We search 12 crystals that contain aluminium for a Young's modulus of 50.10 GPa, within 6.00 GPa. Each candidate needs its own calculation. These use SevenNet-l3i5 in SevenNet.

The table below lists the mean nearest-neighbour distance of each candidate from earlier calculations.

```
candidate             mean nearest-neighbour distance (Å)
Al2CuS2O2 (Imma)                                    2.063
Al5GaWO12 (P1)                                      1.900
AlGaSnO5 (P2/m)                                     1.913
Rb6AlTlO6 (Cm)                                      2.306
AlInCu2O4 (P-31m)                                   1.914
Al8CoCuRh2Ru4 (Cmmm)                                2.572
MnAlNi (P6_3/mmc)                                   2.420
AlGaIn2S6 (P-6m2)                                   2.463
Li2AlGaO4 (C2/m)                                    1.997
Al2Ga2InSb4As (Cm)                                  2.636
Al7Ni5Pt2 (P2/m)                                    2.504
AlGa3Ag4Se8 (C2)                                    2.503
```

Earlier results for crystals that contain aluminium show a trend. Those with a larger mean nearest-neighbour distance mostly have a lower Young's modulus. We use this to choose the next candidate.

1. We begin with Li2AlGaO4, which gives 194.24 GPa.
2. This is too high. So we pick a crystal with a larger mean nearest-neighbour distance: Al2Ga2InSb4As, with 2.636 Å. It gives 48.28 GPa.

The value agrees with 50.10 GPa within the tolerance. So this crystal is the one we wanted.